The aim of this search is the share of Zn replaced by Cd that brings the volume per atom of HgZnTe2 (Cm) to 34.21 Å³ within 0.20 Å³. All runs use r2SCAN in VASP. I have set up calculations at 0, 33.3, 66.7 and 100 % only. Settings between these values are not possible.

My first calculation was at 100 %. The result is 35.45 Å³. Since the first value, taken at one end of the available settings, was too high, the remaining candidates all lie on a single side. Next comes 33.3 %, and it gives 33.01 Å³.

A straight line through the last two runs reaches the target at about 66 %. The nearest available setting is 66.7 %, which gives 34.20 Å³. This is within the tolerance, so I stopped the search after three runs.